Using Vashishta in LAMMPS 22 Jul 2025, I searched for the biaxial strain in the (0001) plane at which the strain normal to the plane of SiO2 (P6_222) equals -0.9 %, within a tolerance of 0.1 %. As it stands, we can compute results at -1, -0.5, +0.5 and +1 % and at no other settings.

I began at -1 %, which gave 0.8 %. It is known that a crystal that is stretched in a plane usually gets thinner across it. As the value was too high, the next run used -0.5 %, and the result was 0.4 %. On a straight line through the two latest runs, the target falls at about +1.12 %. The run at +1 %, the closest available, gave -0.9 %. As this is within the tolerance, no further runs were needed. The search took three runs in total.